Here the biaxial strain in the (11-20) plane is varied until the density of YAl3Ga2N6 (P3m1) comes to 4.460 g/cm³, allowing 0.009 g/cm³ either way. Each run is a PET-OMAD-S calculation in UPET. Only the following settings can be run: 0, +1, +2 and +3 %.

The first calculation is at 0 % and yields 4.582 g/cm³.

Here it helps to recall that stretching a crystal usually lowers its density. The value is currently too high, so the next run uses +2 % and gives 4.460 g/cm³.

So +2 % does the job, giving 4.460 g/cm³. That took two runs altogether.